Of 12 crystals of space group R3, one is sought whose transverse speed of sound comes to 2.3 km/s, within 0.1 km/s. Each candidate is calculated in turn with MACE-MPA-0 in MACE. The table gives the mean nearest-neighbour distance of the candidates, known from earlier calculations.

| candidate | mean nearest-neighbour distance (Å) |
|---|---|
| GaCuSiSnO6 | 1.888 |
| Ti3CuAgP6TeO24 | 1.639 |
| MgHf2ZnO6 | 2.050 |
| Al3GaSe6 | 2.529 |
| TiMn3O6 | 1.968 |
| HfCd2SnO6 | 2.106 |
| Na2Li2Ta3NbO12 | 1.992 |
| Mg2TiGeS6 | 2.384 |
| RbNiP3O9 | 1.664 |
| Ti2ZnCdO6 | 1.939 |
| Si5SnC6 | 1.921 |
| KLiNb2O6 | 2.004 |

For crystals of space group R3, earlier results link a larger mean nearest-neighbour distance to a lower transverse speed of sound in most cases. The choice of the next candidate follows this trend.

For the first candidate, Si5SnC6, the transverse speed of sound comes out as 5.8 km/s. The result is too high. A crystal with a larger mean nearest-neighbour distance follows, Al3GaSe6 at 2.529 Å, and gives 2.3 km/s. This crystal meets the target of 2.3 km/s within the tolerance and is the one that was looked for.